Which of 10 crystals that contain osmium has a volume per atom of 13.1 Å³, within 0.3 Å³? We calculate the volume per atom for one candidate at a time with PBE in the unnamed plane-wave code.

The table below lists the known mean atomic mass of each candidate.

| candidate | structure | mean atomic mass (u) |
|---|---|---|
| YOs4Sb12 | Im-3 | 135.94 |
| Ta4Fe2IrOs | R-3m | 152.24 |
| Ca2LiOsO6 | Fm-3m | 37.33 |
| OsO3 | ReO3 type | 59.56 |
| Ba2NaOsO6 | Fm-3m | 58.39 |
| LiOsGe2O6 | Fm-3m | 43.84 |
| OsAsP | Pmn2_1 | 98.71 |
| OsP2 | Pnnm | 84.06 |
| OsSbP | Pmn2_1 | 114.32 |
| LiOsSn2O6 | Fm-3m | 53.06 |

For crystals that contain osmium, earlier results suggest that the volume per atom is mostly larger where the mean atomic mass is higher. We let this guide the search. Our first choice is OsAsP. Its volume per atom is 16.1 Å³. That is too high, so next comes a crystal with a lower mean atomic mass: OsO3, whose mean atomic mass is 59.56 u. It gives 13.3 Å³. This is the crystal we were looking for, and the search ends here.